The maximum zone-centre phonon frequency without LO shift of NaNO2 (Imm2) should reach 1344 cm⁻¹, within 4 cm⁻¹. The pressure needed for this is found by PET-OMat-S calculations in UPET. Calculations are available only at 0, 2.5, 5 and 10 GPa.

The first run, at 0 GPa, gives 1307 cm⁻¹. With the value of the first run too low at the extreme setting, the search can proceed in one direction only. It continues with 5 GPa, giving 1336 cm⁻¹. The change went the right way but fell short, so the next run is at 10 GPa, giving 1357 cm⁻¹. None of the available settings meets the target. The results for 5 GPa and 10 GPa, which are neighbours, enclose 1344 cm⁻¹ but both lie outside the tolerance. Of the two, 5 GPa is closer, with 1336 cm⁻¹. Linear interpolation gives an estimate of about 6.9 GPa.

Summary of all runs in order of execution:

| pressure (GPa) | max. phonon at Γ, no LO shift (cm⁻¹) |
|---|---|
| 0 | 1307 |
| 5 | 1336 |
| 10 | 1357 |